Problem: for GaSe (R3m), which strain along [1-100] under uniaxial stress brings the uniaxial stress to 0.841 GPa within 0.200 GPa? Each trial is an LDA calculation in CP2K. We may compute the crystal at -2, -1, +1 and +2 % and at no other setting.

The first run, at +2 %, gives 1.798 GPa.

So far the result is too high, and more stretching needs more tensile stress. This points to -1 %, which gives -0.944 GPa.

A linear estimate gives about +1.0 %. The nearest setting that can be run is +1 %. It gives 0.916 GPa.

This matches 0.841 GPa within the tolerance, which ends the search.

The complete sequence of runs is given in the table that follows.

```
strain (%),uniaxial stress (GPa)
2,1.798
-1,-0.944
1,0.916
```